GaAlP2 (P-4m2): density against biaxial strain in the (001) plane

Target: density of GaAlP2 (P-4m2) at 3.224 g/cm³ ± 0.005 g/cm³. Variable: biaxial strain in the (001) plane. Method LDA, program SIESTA 5.4.2. Runs are available only at -1, 0, +1 and +2 %.

First run at 0 % gives 3.290 g/cm³. Because stretching a crystal usually lowers its density, a value that is too high calls for a step toward +1 %. Run at +1 %: 3.256 g/cm³. A line through the last two results gives about +1.9 %. Nearest setting is +2 %, result 3.225 g/cm³. That meets the tolerance. No further runs needed.